This search goes through 9 crystals with the antifluorite structure to find one whose Fermi velocity is 11.7 ×10⁵ m/s, within 0.3 ×10⁵ m/s. Candidates are run one at a time with PBEsol in FLEUR. We did not relax the structures with the same method: that step was done with PBE. The following table gives the known mean atomic mass of each candidate.

| candidate | mean atomic mass (u) |
|---|---|
| Al2W | 79 |
| Al2Mo | 50 |
| Al2Au | 84 |
| Al2Pt | 83 |
| In2Au | 142 |
| In2Pt | 142 |
| Ti2Ni | 51 |
| Si2Sn | 58 |
| Ga2Pt | 112 |

For crystals with the antifluorite structure, earlier results suggest that the Fermi velocity is mostly higher when the mean atomic mass is higher. The choice of candidates follows this trend. The search begins with Al2Pt, whose Fermi velocity is 9.9 ×10⁵ m/s. The target lies above this result, so the search continues with Al2Au, which has a higher mean atomic mass of 84 u. It yields 10.9 ×10⁵ m/s. The result is below the target. We move to a crystal with a higher mean atomic mass, In2Au at 142 u, and obtain 11.5 ×10⁵ m/s. This is the crystal the search was looking for.